Here is our question. At which biaxial strain in the (001) plane does the in-plane stress of IrGe (Pnma) reach 3.0 GPa, within 0.3 GPa? We answer it with r2SCAN calculations in VASP. Only the following settings can be chosen for a run: -1, -0.5, +0.5 and +1 %.

First we try +0.5 %. We obtain 1.5 GPa. The current value is too low. Here the physics helps, since more stretching needs more tensile stress. The next setting is therefore +1 %. It gives 2.9 GPa. This result is within the tolerance. No more runs are needed.